**Searching crystals that contain silicon for a target elastic constant C11**

Question: which of 15 crystals that contain silicon has an elastic constant C11 of 251.07 GPa, within 10.00 GPa? The elastic constant C11 is calculated one candidate at a time with r2SCAN+D3(BJ) in VASP 6.6.1.

The candidates and their volumes per atom, as found in earlier calculations, are as follows.

| candidate | volume per atom (Å³) |
|---|---|
| SiS2 (P4_2/nmc) | 20.697 |
| SiO2 (CdI2 type) | 9.307 |
| SiBiTe3 (P-31m) | 33.660 |
| AlSiPS (P3m1) | 21.125 |
| SiC (zinc blende) | 10.226 |
| Zr3SiS8 (P-3m1) | 21.613 |
| Mg2Si (antifluorite) | 20.720 |
| Si2GeC (I-42d) | 14.778 |
| SiS2 (CdI2 type) | 18.049 |
| Si2SnC (I-42d) | 16.764 |
| ZrSi3S8 (P-3m1) | 19.292 |
| SiSe2 (CdI2 type) | 21.475 |
| Sr2Si (antifluorite) | 36.420 |
| Ba2Si (antifluorite) | 42.364 |
| Ca2Si (antifluorite) | 30.123 |

Earlier results for crystals that contain silicon show that those with a larger volume per atom mostly have a lower elastic constant C11. This guides the choice of the next candidate.

1. SiS2 (CdI2 type) is calculated first and gives 218.40 GPa.
2. To bring the value up, Si2SnC is chosen for its smaller volume per atom (16.764 Å³). Result: 209.52 GPa.
3. The result for Si2SnC moved away from the target, against the rule of thumb. Volume per atom is not all that counts. The search continues. To bring the value up, Si2GeC is chosen for its smaller volume per atom (14.778 Å³). Result: 251.09 GPa.

The result is close enough to 251.07 GPa, and the search ends with this crystal.